Exercise: at which strain along [001] under uniaxial stress does the volume per atom of NiPtSiGe (Pmc2_1) reach 14.15 Å³, within 0.01 Å³? We answer this with calculations using PBEsol in VASP. A calculation is possible at 0, +1, +2 and +3 %, but at no other setting.

First, a run at 0 %. This gives 14.03 Å³. The value so far is too low. We know that stretching a crystal usually gives it more volume. So the next setting is +2 %, on the side this points to. It gives 14.11 Å³. The last two runs define a straight line. On it, the target lies at roughly +3.0 %. The closest setting we can use is +3 %, which gives 14.15 Å³. This is within the tolerance, so the search ends.